At which biaxial strain in the (0001) plane does the in-plane stress of CdPb3Se3S (R3m) reach -1.589 GPa, within 0.200 GPa? Calculations with PBEsol in VASP are used to answer this. Calculations are available at -2, -1, +1 and +2 % and at no other settings.

The search opens with a run at +2 %, which gives 1.527 GPa. It is known that more stretching needs more tensile stress. Given a value that is too high, the search turns to +1 %, where the result is 0.786 GPa.

Fitting a straight line to the last two runs gives an estimate of about -2.2 % for the target. With -2 % as the nearest available setting, the result is -1.673 GPa. That is close enough to the target of -1.589 GPa, so no further run is needed.

Gathered here, in the order of their execution, are all the runs described in this section.

```
strain (%)  in-plane stress (GPa)
2                           1.527
1                           0.786
-2                         -1.673
```